At which biaxial strain in the (001) plane does the volume per atom of GaInAs2 (P-4m2) reach 24.59 Å³, within 0.03 Å³? Calculations with LDA in CP2K 2026.2 answer this. We are restricted to the settings -1, -0.5, 0, +0.5 and +1 %, since these are the only ones for which calculations can be run.

At 0 %, the starting point, the result is 24.86 Å³. It helps here to recall that stretching a crystal usually gives it more volume. The value obtained so far is too high, so the next run uses -1 %, on the side this indicates, and yields 24.60 Å³. This lies within the tolerance of the target, so the search ends after two runs.